At what biaxial strain in the (100) plane does the net spin moment per atom of Mn2CoNi (Pmmm) come to 0.27 μB, within 0.01 μB? This is settled by calculations with WC in FLEUR. The geometries come from an earlier relaxation with PBE. Runs could be performed at 0, +0.75, +1.5 and +2.25 % and at no other settings.

The search starts at 0 %, which gives 0.00 μB.

The first run, at the extreme end of the available settings, gives a value below the target, so only the settings on one side remain. The next is +0.75 %, which gives 0.14 μB.

Drawn through the last two runs, a straight line meets the target at about +1.45 %. The next run is at +1.5 %, the nearest setting, and gives 0.19 μB.

A linear estimate from the last two runs puts the target near +2.70 %. The closest setting available is +2.25 %, which gives 0.27 μB.

With this value inside the tolerance, no further runs are needed.